**Screening crystals of space group Cmmm by formation energy**

We look for a formation energy of −3.48 eV/atom, to within 0.08 eV/atom, among 8 crystals of space group Cmmm, calculating the candidates one by one with vdW-DF in SIESTA. The table below gives the volume per atom for each candidate, as obtained in earlier calculations.

| candidate | volume per atom (Å³) |
|---|---|
| Nb4CN3 | 11.363 |
| HfSiO4 | 10.633 |
| Ti4C3O | 10.454 |
| Ba2SrHfTi2O9 | 13.818 |
| Ba2SrZrTi2O9 | 13.927 |
| TiSiO4 | 9.588 |
| Hf4C3O | 12.788 |
| Ba2SrTi2SnO9 | 13.823 |

Within crystals of space group Cmmm, earlier results show the volumes per atom and formation energies mostly moving in opposite directions, with a larger volume per atom usually meaning a lower formation energy. This is what guides our choice. Starting with HfSiO4, we get −3.15 eV/atom. To bring the result down, we choose Nb4CN3, whose volume per atom is larger at 11.363 Å³. The calculation gives −1.06 eV/atom. Nb4CN3 takes us further from the target, which the rule of thumb does not predict. The volume per atom alone does not decide the outcome, so the search goes on. To bring the result down, we choose Ba2SrTi2SnO9, whose volume per atom is larger at 13.823 Å³. The calculation gives −3.05 eV/atom. That is too high, so next comes a crystal with a larger volume per atom: Ba2SrZrTi2O9, whose volume per atom is 13.927 Å³. It gives −3.48 eV/atom. This crystal meets the target of −3.48 eV/atom within the tolerance, which ends the search after four runs.